The question is at which pressure the elastic constant C13 of BP (wurtzite) reaches 32.75 GPa, within 0.90 GPa. I answer it with PBEsol calculations in Quantum ESPRESSO 7.5. Keep in mind that the setup allows 0, 2, 4 and 8 GPa and nothing else.

The first run, at 0 GPa, gives 28.21 GPa.

A value below the target came from the very first run, which used an extreme setting. Only the settings on the opposite side are left, and 4 GPa is tried next, giving 37.27 GPa.

A straight line through the last two runs reaches the target at about 2.0 GPa. The nearest setting available is 2 GPa, and it gives 32.71 GPa.

It falls within the tolerance, which ends the search after three runs.

You can find every run from above in this table, kept in the order in which I made them.

```
pressure (GPa),C13 (GPa)
0,28.21
4,37.27
2,32.71
```